**Finding a suitable density of states near the Fermi level among films that contain iron**

Which of 12 films that contain iron has a density of states near the Fermi level of 0.99 states/eV per atom, to within 0.03 states/eV per atom? We calculate the density of states near the Fermi level for one candidate at a time, using PBEsol in VASP.

Here is the mean nearest-neighbour distance of each candidate, as found in earlier calculations.

| candidate | crystal structure | film | mean nearest-neighbour distance (Å) |
|---|---|---|---|
| MgFeO2(11-20) | R-3m | 7.4 Å | 2.018 |
| FeB4(001) | Pnnm | 4.5 Å | 1.720 |
| FePt3(111) | Cu3Au type | 6.7 Å | 2.679 |
| FeB(001) | Pnma | 9.9 Å | 1.914 |
| FeCoPt(11-20) | P3m1 | 6.6 Å | 2.396 |
| Fe2Co(010) | Fmmm | 9.9 Å | 2.393 |
| CsFe2As2(101) | I4/mmm | 7.2 Å | 2.545 |
| FeNiB(110) | Fmmm | 5.3 Å | 2.037 |
| FeNiPt2(110) | Pmmm | 6.5 Å | 2.579 |
| Fe3Ni(111) | Cu3Au type | 10.0 Å | 2.456 |
| Fe2O3(0001) | R-3c | 8.8 Å | 1.839 |
| Fe3Pt(111) | – | 11 Å, Fe at the surface | 2.577 |

Among films that contain iron, a larger mean nearest-neighbour distance has mostly gone with a higher density of states near the Fermi level in earlier results, and this helps us decide what to try next.

The first candidate is FeNiB(110). Its density of states near the Fermi level comes out as 0.77 states/eV per atom. That is too low, so we pick a crystal with a larger mean nearest-neighbour distance: FeCoPt(11-20), whose mean nearest-neighbour distance is 2.396 Å. It gives 1.10 states/eV per atom. The result is above the target, so the next candidate should have a smaller mean nearest-neighbour distance. We choose Fe2Co(010), with 2.393 Å, and get 0.86 states/eV per atom. Here the search finishes, and it has not turned up the crystal we wanted. Based on our results and on the rule used to choose candidates, a mean nearest-neighbour distance between 2.393 Å and 2.396 Å would be expected, but none of the candidates still untried has one. Of everything we computed, FeCoPt(11-20)'s value of 1.10 states/eV per atom was the closest.